Which biaxial strain in the (001) plane brings the volume per atom of TiMoS3 (P2_1/m) to 16.63 Å³, within 0.03 Å³? Calculations with r2SCAN, carried out in VASP, settle this. Runs are possible at -2.25, -1.5, -0.75 and 0 % and at no other setting.

The first run, at 0 %, gives 16.97 Å³.

The current value is too high. Since stretching a crystal usually gives it more volume, the setting should move accordingly. The next run uses -1.5 %. Its value is 16.62 Å³. With this result the target is met within the tolerance. In total the search took two runs.